The question here is at which shear strain between [0001] and [11-20] the minimum direct gap of Tl3SbTe3 (R3m) reaches 0.376 eV, within 0.005 eV. I answered it with r2SCAN+rVV10 calculations in VASP. The crystal structures were relaxed beforehand with a different method, PBEsol. Keep in mind that we can run it at 0, +2.25, +4.5 and +6.75 %, and at no other setting.

At 0 %, the first calculation gave 0.440 eV.

Next comes +2.25 %, with a result of 0.421 eV. The reason for this choice is that the first run, at an end of the available settings, gave a value that was too high, which leaves only one side open.

Drawing a straight line through the last two results puts the target at roughly +7.6 %. The closest setting I could use was +6.75 %, and it gave 0.345 eV.

A straight line through the last two runs reaches the target at about +4.9 %. The nearest setting available is +4.5 %, which gave 0.379 eV.

This result is close enough to 0.376 eV, so no further runs are needed. The search took four runs in total.